Candidate by candidate, PBEsol calculations in VASP test 13 crystals of space group P-3m1 that contain tin for an elastic constant C44 within 2 GPa of 29 GPa. From earlier calculations, the formation energy of each candidate is known. The values are as follows.

| candidate | formation energy (eV/atom) |
|---|---|
| Sn3Te2S | −0.331 |
| SnP | −0.009 |
| SnPb2SeS2 | −0.509 |
| Mg2SnS3 | −1.092 |
| CdAuSn2 | −0.113 |
| AuRhSn2 | −0.370 |
| AgAuSn2 | −0.130 |
| CuAuSn2 | −0.147 |
| Ag2AuSn | 0.041 |
| Ce2SnO6 | −2.838 |
| CoAuSn2 | −0.188 |
| Y3Mg2Sn | −0.379 |
| CuPdSn2 | −0.312 |

Earlier results for crystals of space group P-3m1 that contain tin show that those with a higher formation energy mostly have a lower elastic constant C44. This trend guides the choice of candidates. SnPb2SeS2 goes first, with an elastic constant C44 of 51 GPa. That is too high, so we pick a crystal with a higher formation energy: Ag2AuSn, with 0.041 eV/atom. It gives 29 GPa. This crystal fits the target, and the search finishes after two runs.